### Dependence of the lattice parameter b of AlGa2InP4 (Amm2) on share of Ga replaced by B

The question addressed is at which share of Ga replaced by B the lattice parameter b of AlGa2InP4 (Amm2) comes to 7.6737 Å, within 0.0400 Å. It is answered with r2SCAN calculations in the unnamed code. Runs are possible only at the following settings: 0, 25, 50, 75 and 100 %.

The first run, at 0 %, gives 7.8757 Å. 50 % was chosen next and gave 7.5291 Å. It was selected because the first run, made at an extreme setting, gave a value that was too high, which leaves only the settings on one side.

By linear estimate, the target should be reached at about 29 %. The next run is therefore made at 25 %, which gives 7.6991 Å. The result is close enough to 7.6737 Å, so the search is ended. In total, three runs were made.